# Progress on adjusting biaxial strain in the (001) plane to bring the maximum atomic spin moment of VRh2Sn (I4/mmm) to a target value

Using PBEsol in FLEUR, we search for the biaxial strain in the (001) plane that brings the maximum atomic spin moment of VRh2Sn (I4/mmm) to 1.147 μB, accepting any result within 0.006 μB. Before these calculations, the structures had already been relaxed with r2SCAN. The calculations can be done at -0.5, 0, +0.5 and +1 % and at no other settings.

The first run, at 0 %, gives 1.183 μB.

That is too high, and one run does not tell us which way to go, so we made a second run at +0.5 %. It gives 1.224 μB.

From a linear estimate through the last two points, the target lies near −0.44 %. We ran the closest available setting, −0.5 %, and obtained 1.144 μB.

That meets the target of 1.147 μB within the tolerance, which ends the search after three runs.